At which share of Ni replaced by Pt does CoNiB (Fmmm) have a lattice parameter c of 7.127 Å, to within 0.010 Å? Calculations with PET-OMat-S in UPET are used to answer this. We can run the calculations at 0, 25, 50 and 75 %, and at no other settings.

Starting at 50 %, the calculation gives 7.247 Å. Next comes 0 %, because the value is too high and one run alone does not tell which way to go. This gives 7.013 Å. Next, 25 % is chosen as the setting nearest to 24 %, where a straight line through the last two runs meets the target. It gives 7.128 Å. After three runs, 25 % gives 7.128 Å, which is close enough to 7.127 Å.